### Finding a given shear modulus among crystals that contain indium

To find which of 13 crystals that contain indium comes within 3 GPa of a shear modulus of 15 GPa, I ran PET-OMat-S in UPET 0.3.1 for one candidate at a time. Previous calculations provide the volume per atom for all candidates, as follows:

```
candidate            volume per atom (Å³)
Al2GaInSb4 (P-4m2)                   31.7
Al2GaIn4B3Sb10 (C2)                  28.4
ScIn5N6 (P-4m2)                      15.9
MnInNiCu (P4/nmm)                    14.3
InBiTe2 (R-3m)                       35.0
In2SeN (R-3m)                        18.7
AlIn2AsN2 (Pm)                       17.6
InCuSe2 (C2/m)                       21.4
InNi2Bi (Pmn2_1)                     17.7
Ga2InN3 (Imm2)                       13.1
NaEuInHg (P4/nmm)                    28.2
ScAlIn2N4 (P2/m)                     11.5
Ga2In2SbAs3 (Pm)                     28.2
```

For crystals that contain indium, earlier results show a lower shear modulus mostly in those with a larger volume per atom. The search follows this. The search begins with InCuSe2, whose shear modulus is 20 GPa. Since the value is too high, the next choice is NaEuInHg, whose volume per atom is larger at 28.2 Å³. The result is 12 GPa. That meets the target of 15 GPa, and the search stops after two runs.